Which strain along [100] under uniaxial stress brings the volume per atom of Cu4Au3PdSn4 (Amm2) to 18.27 Å³, give or take 0.01 Å³? The answer comes from PBE calculations in SIESTA 5.4.2. No values are stored for settings other than -2.25, -1.5, -0.75 and 0 %.

Starting at 0 % gives a value of 18.33 Å³. The value so far is too high. Since stretching a crystal usually gives it more volume, the next run uses -1.5 %, which gives 18.21 Å³.

Following a straight line through the last two points, the target should be reached near -0.75 %. At -0.75 %, the closest available setting, the result is 18.27 Å³. Since this lies within the tolerance of the target, no further runs are needed.

The table below lists every run described above, in the order in which they were made.

```
strain (%),volume per atom (Å³)
0,18.33
-1.5,18.21
-0.75,18.27
```